We look for the biaxial strain in the (110) plane at which the maximum zone-centre phonon frequency without LO shift of Si3N4 (I-43d) reaches 1030 cm⁻¹, within 5 cm⁻¹, using PBEsol in Quantum ESPRESSO. The available settings are -4.5, -3, -1.5 and 0 %, and runs are limited to these.

At −1.5 %, the first result is 955 cm⁻¹. Too low so far. To find the right direction, a second run at 0 % is made, giving 922 cm⁻¹. Linearly, the last two runs point to about −4.9 %. Running at −4.5 %, the nearest available, yields 1030 cm⁻¹. This lies within the tolerance of the target, so the search ends after three runs.